Take 9 crystals that contain nitrogen. We're looking for a density of 12.0 g/cm³, to within 0.3 g/cm³. We compute one candidate at a time, with PBEsol in GPAW 26.7.0. What we know going in is the mean atomic mass of every candidate:

<table>
<tr><th>candidate</th><th>structure</th><th>mean atomic mass (u)</th></tr>
<tr><td>VN</td><td>WC type</td><td>32</td></tr>
<tr><td>ZrSiGeN4</td><td>Cm</td><td>35</td></tr>
<tr><td>TiN</td><td>NiAs type</td><td>31</td></tr>
<tr><td>ZrHf3N2</td><td>Amm2</td><td>109</td></tr>
<tr><td>ZrHfN2</td><td>Fdd2</td><td>74</td></tr>
<tr><td>KCSN</td><td>Pbcm</td><td>24</td></tr>
<tr><td>TiTaNb2N4</td><td>P4/mmm</td><td>59</td></tr>
<tr><td>AlB2N3</td><td>Cc</td><td>15</td></tr>
<tr><td>Zr4Al2CN</td><td>P-3m1</td><td>56</td></tr>
</table>

For crystals that contain nitrogen, a higher mean atomic mass mostly goes with a higher density. That is what earlier results show. So it guides our choice. Start with TiTaNb2N4. It comes out at 9.6 g/cm³. Below target. Next is ZrHfN2, whose mean atomic mass is higher, at 74 u. We get 10.7 g/cm³. The value is too low, so we move to a higher mean atomic mass. We take ZrHf3N2 (109 u) and get 11.9 g/cm³. That matches 12.0 g/cm³. This is the one. It took three runs.